Sought here is a crystal among 13 crystals of space group F-43m with an effective hole mass of 1.00 mₑ, within 0.03 mₑ. Values come from r2SCAN in VASP 6.6.1, one candidate at a time.

Earlier calculations give the band gap of each candidate:

```
candidate   band gap (eV)
LiTiAlPd              0.9
MgIn4CdS8             2.1
Al5AuS8               1.7
MgSc4ZnO8             4.2
AlGa6InSb8            0.4
MgSc4ZnS8             1.4
ZnIn4CdS8             1.7
LiHfAlPd              0.9
CsKLaAgCl6            4.0
MgSc4ZnSe8            1.0
Zn4SiSnO8             2.0
Mg4TiSnO8             3.7
MgTiGaIr              1.3
```

The choice is guided by earlier results for crystals of space group F-43m: where the band gap is larger, the effective hole mass is mostly larger too.

With LiHfAlPd as the starting point, the result is 0.60 mₑ.

Since the result falls short of the target, ZnIn4CdS8 follows, with a larger band gap of 1.7 eV, and yields 0.98 mₑ.

With a result matching 1.00 mₑ, this crystal is the one looked for. It took two runs.